**How the pressure sets the minimum optical phonon frequency of H3SeC4 (P2_1/c)**

Our target is a minimum optical phonon frequency of 50.5 cm⁻¹ for H3SeC4 (P2_1/c), within 1.0 cm⁻¹, and the setting to vary is the pressure. Each run is an r2SCAN+D3(BJ) calculation in the unnamed code. Only certain settings are open to the calculations here, namely 0, 1.5, 3 and 6 GPa.

At 1.5 GPa, the starting point, the result is 43.6 cm⁻¹.

The value falls short of the target. With only one point, the direction is not yet clear, so we try 3 GPa next, which yields 50.0 cm⁻¹.

The result is within the tolerance, so the search finishes after two runs.